Searching films with (001) faces that contain tin for a target surface energy

Looking among 14 films with (001) faces that contain tin for a surface energy of 0.35 J/m² within 0.07 J/m². Surface energy is calculated for one candidate at a time, with PBE in Quantum ESPRESSO 7.5. From earlier calculations, the candidates have the following mean nearest-neighbour distances.

| candidate | crystal structure | film | mean nearest-neighbour distance (Å) |
|---|---|---|---|
| Ni3Au2Sn2(001) | C2/m | 10.0 Å | 2.5591 |
| SnTe(001) | rock salt | 9.6 Å | 3.0991 |
| HfSnO4(001) | P2_1/c | 10.8 Å | 2.0239 |
| SnO2(001) | rutile | 8.1 Å | 2.0259 |
| InSn2(001) | P2_1 | 9.0 Å | 2.9745 |
| Ti3Sn(001) | Cmcm | 9.5 Å | 2.7889 |
| GeSnO4(001) | P2_1/c | 5.1 Å | 1.8644 |
| Ca2Sn(001) | Pnma | 9.6 Å | 3.1971 |
| CuAuSn(001) | I4/mmm | 19.4 Å | 2.7429 |
| SnSiO4(001) | P-42_1m | 11.9 Å | 1.8650 |
| K2SnTe3(001) | Cmce | 8.8 Å | 3.0229 |
| In2AuSn2(001) | C2/m | 19.1 Å | 2.9774 |
| PtSn4(001) | Ccce | 13.1 Å | 2.7361 |
| BaAg2SnS4(001) | I222 | 4.2 Å | 2.5231 |

Among films with (001) faces that contain tin, a larger mean nearest-neighbour distance has mostly gone with a lower surface energy in earlier results. The choice follows this. The first candidate, Ni3Au2Sn2(001), gives 0.96 J/m². The result is too high, so In2AuSn2(001) follows, its mean nearest-neighbour distance larger at 2.9774 Å. Result 0.34 J/m². That meets the target. The search ends with this crystal after two runs.